### Matching a wanted band gap within crystals that contain aluminium

Which of 14 crystals that contain aluminium has a band gap of 2.22 eV, within 0.10 eV? The band gap is calculated for one candidate at a time with PBEsol in Quantum ESPRESSO. The calculations start from structures that were relaxed earlier with PBE. The search is guided by the mean atomic mass, which is known for each candidate and listed here.

| candidate | structure | mean atomic mass (u) |
|---|---|---|
| Al2NiRu | P4/mmm | 53.4 |
| Al2InN3 | P-3m1 | 35.1 |
| AlInAs2 | R3m | 72.9 |
| AlInO3 | R-3c | 38.0 |
| Al2In3Sb3As2 | Imm2 | 91.4 |
| AlPO4 | P3_121 | 20.3 |
| SrTiAl2O6 | R32 | 28.5 |
| Al2GaSb2As | Pm | 73.7 |
| AlGaCdS4 | P2 | 48.2 |
| YAlO3 | cubic perovskite | 32.8 |
| Al2AsP | R3m | 40.0 |
| TaAlCoNi | P4mm | 81.4 |
| Al4W | I4/m | 58.4 |
| AlGa3 | I4/mmm | 59.0 |

Among crystals that contain aluminium, a higher mean atomic mass has mostly gone with a smaller band gap in earlier results. This trend guides the choice of candidates.

1. Starting with TaAlCoNi, the calculated band gap is 0.00 eV.
2. To bring the value up, the next candidate should have a lower mean atomic mass. The choice is Al2NiRu, at 53.4 u, which gives 0.00 eV.
3. The result is below the target. The search therefore moves to a crystal with a lower mean atomic mass, AlPO4 (20.3 u), which gives 5.54 eV.
4. The last two results, joined by a straight line, meet the target at a mean atomic mass of about 40.1 u. Of the remaining crystals, Al2AsP (40.0 u) is closest. It gives 1.29 eV.
5. From the last two points, a straight line predicts a mean atomic mass of roughly 35.7 u. The nearest remaining crystal is Al2InN3, with 35.1 u. It yields 2.26 eV.

That meets the target of 2.22 eV within the tolerance, and the search stops after five runs.